Out of 9 crystals that contain platinum, which one has a mean nearest-neighbour distance of 2.3552 Å, to within 0.0100 Å? I calculated the candidates one by one with MACE-MPA-0 in MACE.

The table below lists the mean atomic mass of each candidate, which is known in advance.

```
candidate	structure	mean atomic mass (u)
NiPtRu2	C2/m	114.0
ScPtSb	half-Heusler	120.6
Pt2SiGe	Cm	122.7
Ni3Pd2PtSi3	Pm	74.3
GaFeNiPt	F-43m	94.8
MgHfFe2Pt2	Imm2	117.4
CuAg6Pt7	Amm2	148.3
PtRu5	P-6m2	116.7
Au2PtIr	P-6m2	195.3
```

In crystals that contain platinum, the mean atomic mass and mean nearest-neighbour distance have tended to move together in earlier results: a higher mean atomic mass mostly means a larger mean nearest-neighbour distance. That guides the search.

1. The first candidate is GaFeNiPt, with a mean nearest-neighbour distance of 2.6074 Å.
2. Too high, so the next choice is Ni3Pd2PtSi3, whose mean atomic mass is lower at 74.3 u. The result is 2.3495 Å.

So this is the one, and the search ends after two runs.